**Screening crystals that contain tungsten for a target Debye temperature**

We screen 9 crystals that contain tungsten for a Debye temperature of 481.05 K, within 5.00 K, calculating one candidate after another with PET-MAD-S 1.6 in UPET 0.3.1.

From earlier calculations, the candidates have the following volumes per atom.

```
candidate	volume per atom (Å³)
WMoPb2O8 (I-4)	14.9
WSiC2 (Pm)	11.6
Ti3WSi4 (Pmm2)	14.6
HfWN2 (P-6)	11.6
TaWMoN3 (Amm2)	10.3
PtIrW2 (Pmm2)	15.1
Nb2W2CN (P4mm)	12.8
HfNb2WN4 (P-6m2)	10.7
Ti2RuWO8 (Cm)	12.1
```

In crystals that contain tungsten, earlier results link a larger volume per atom mostly to a lower Debye temperature. This trend guides which candidate comes next.

The search begins with HfNb2WN4, at 556.87 K. Too high, so we move to a larger volume per atom: Ti2RuWO8, with 12.1 Å³, gives 484.06 K. This lies within tolerance, so this crystal is the one sought.